The aim here is to find the share of Al replaced by Cu that gives Al (fcc) a bulk modulus of 119.10 GPa, within 3.00 GPa. All runs use PET-OMat-S, in UPET 0.3.1. Runs are available only at 0, 25, 50, 75 and 100 %.

The first setting is 0 %. It gives 76.14 GPa.
The opening run used the extreme setting at one end. Its result was too low. So the search moves inward to 50 %. This gives 111.49 GPa.
The direction was right, but the step was too small. A run further on, at 75 %, gives 120.22 GPa.
With this, the target is reached. Three runs were needed in total.